# MgZn3O4 (Cm): setting the density through the choice of biaxial strain in the (100) plane

To find the biaxial strain in the (100) plane at which MgZn3O4 (Cm) has a density of 5.10 g/cm³ (within 0.01 g/cm³), I ran a series of PBEsol calculations in VASP 6.6.1. Runs are possible at -2.4, -1.2, 0, +1.2 and +2.4 % and at no other settings.

At 0 %, the calculation gives 4.98 g/cm³. At this point the result is too low. It is known that stretching a crystal usually lowers its density, so the search moves to -1.2 %. This gives 5.04 g/cm³. Linearly, the target would be reached at about -2.4 %. The nearest setting available is -2.4 %, and it yields 5.10 g/cm³. This meets the target within the tolerance. The search is complete after three runs.